Which pressure gives BN (R3m) the wanted density

For BN (R3m), we vary the pressure and calculate the density with rev-vdW-DF2 in VASP until it meets 2.487 g/cm³, within 0.010 g/cm³. The available runs cover 0, 1.5, 3 and 4.5 GPa and no other settings.

At 0 GPa, the first calculation yields 2.332 g/cm³.

The value so far is too low. Since pressure raises the density, the search moves to 3 GPa, which gives 2.487 g/cm³.

That is within the tolerance, which ends the search after two runs.